A search of crystals that contain fluorine by band gap

The goal is to find which of 10 crystals that contain fluorine has a band gap of 4.59 eV, within 0.20 eV. The band gap is calculated with PBEsol in the unnamed code, one candidate at a time.

Earlier calculations give the formation energy for every candidate. We collect them in the following table.

| candidate | structure | formation energy (eV/atom) |
|---|---|---|
| CaMnF6 | Fm-3m | -2.98 |
| Cr2GeO4F2 | Pnma | -2.09 |
| LaSc2F9 | Cmmm | -3.94 |
| NiF2 | P4_2/mnm | -1.64 |
| NbGaF6 | R-3 | -2.76 |
| BaZnF4 | Cmc2_1 | -3.11 |
| Cs2GeF6 | Fm-3m | -2.81 |
| Cs2PtF6 | Fm-3m | -2.20 |
| Sr2Ti2Sb2OF2 | I4/mmm | -2.29 |
| BaYSe2F | P4/mmm | -2.55 |

We use a trend to guide the search. For crystals that contain fluorine, earlier results link a higher formation energy to a smaller band gap in most cases.

First, NbGaF6 is calculated. The result is 3.25 eV. Since the value is too low, the search moves to a lower formation energy. The next candidate is BaZnF4, with -3.11 eV/atom. It gives 4.61 eV. The result lies within the tolerance. This crystal is the answer, found after two runs.